**Screening of crystals of space group P-4m2 for density**

Among 14 crystals of space group P-4m2, a crystal is sought whose density equals 6.71 g/cm³, within 0.10 g/cm³. Each candidate is calculated in turn with PBEsol in Quantum ESPRESSO.

Listed below is the mean atomic mass of each candidate, known before the search.

| candidate | mean atomic mass (u) |
|---|---|
| ZnCd2HgTe4 | 125.15 |
| AlInSbP | 73.63 |
| GaIn2Cu3Se6 | 80.32 |
| Sc2ZnCuSi4 | 41.40 |
| NbAlTlAs2 | 94.82 |
| AlGa2InP4 | 50.64 |
| GeSnO4 | 42.56 |
| Ni2BrN | 52.82 |
| MgZnS2 | 38.45 |
| MgZnTe2 | 86.22 |
| Nb2Fe2SbAs | 82.36 |
| MgZnSe2 | 61.91 |
| La2MnCoSi2 | 74.64 |
| ScAlGa2N4 | 33.43 |

Previous results show a trend within crystals of space group P-4m2: a higher mean atomic mass mostly goes with a higher density. The search uses this to choose. The first candidate is Sc2ZnCuSi4, with a calculated density of 4.53 g/cm³. Because the last result is too low, GaIn2Cu3Se6 is chosen next for its higher mean atomic mass, 80.32 u. It yields 5.76 g/cm³. Since the result falls short of the target, the next candidate is NbAlTlAs2, with a higher mean atomic mass of 94.82 u. Its result is 6.71 g/cm³. This crystal is therefore the one sought, and the search ends.